The 9 candidates are crystals of space group P-6m2, and the aim is a density of 9.07 g/cm³ within 0.20 g/cm³. Calculations use MACE-MPA-0 in MACE 0.3.16, one candidate per run.

Each candidate's mean atomic mass is known from the start. The values are as follows.

```json
[
  {"candidate": "Cu3Te2Se", "mean atomic mass (u)": 87.5},
  {"candidate": "Al4AsPSe3", "mean atomic mass (u)": 50.1},
  {"candidate": "InAgPb2", "mean atomic mass (u)": 159.3},
  {"candidate": "BaLiP", "mean atomic mass (u)": 58.4},
  {"candidate": "Fe4HgPb", "mean atomic mass (u)": 105.2},
  {"candidate": "Ni3Cu3Sn2", "mean atomic mass (u)": 75.5},
  {"candidate": "Cd2Bi", "mean atomic mass (u)": 144.6},
  {"candidate": "Ca3BiAs2P", "mean atomic mass (u)": 72.9},
  {"candidate": "La2HfSe2N2", "mean atomic mass (u)": 91.8}
]
```

Among crystals of space group P-6m2, a higher mean atomic mass has mostly gone with a higher density in earlier results. The choice is guided by this.

First candidate: Cd2Bi. Result: 8.66 g/cm³. To bring the result up, InAgPb2 is calculated next, with a higher mean atomic mass of 159.3 u. It gives 8.97 g/cm³. This crystal is the one sought, and the search ends.